The formation energy of CdSnP2 (I-42d) is to be brought to -0.2026 eV/atom, within 0.0020 eV/atom, by a suitable choice of share of P replaced by As. The calculations use r2SCAN in VASP 6.6.1. Only the settings 0, 25, 50, 75 and 100 % are available for runs.

The result of the first run, at 50 %, is -0.1820 eV/atom. The value is too high, but one run alone does not show the direction. A run at 0 % follows and gives -0.1696 eV/atom. The result moved further from the target, so the next setting is 75 %, on the other side. It gives -0.1929 eV/atom. The value moved toward the target without reaching it. Going further, to 100 %, gives -0.2035 eV/atom. This meets the target of -0.2026 eV/atom within the tolerance, and no further runs are needed.